The aim is to find the biaxial strain in the (111) plane at which C (diamond) has a volume per atom of 5.536 Å³, within 0.020 Å³. Each run is a PBEsol calculation in Quantum ESPRESSO. Runs are possible at -1.5, -0.75, 0, +0.75 and +1.5 % only.

Run 1, at 0 %: 5.610 Å³.

Stretching a crystal usually gives it more volume. With the value too high, −0.75 % is the next setting, and it yields 5.531 Å³.

This is within the tolerance, and the search ends after two runs.

Between the runs, an interpolation puts exactly 5.536 Å³ at about −0.703 %.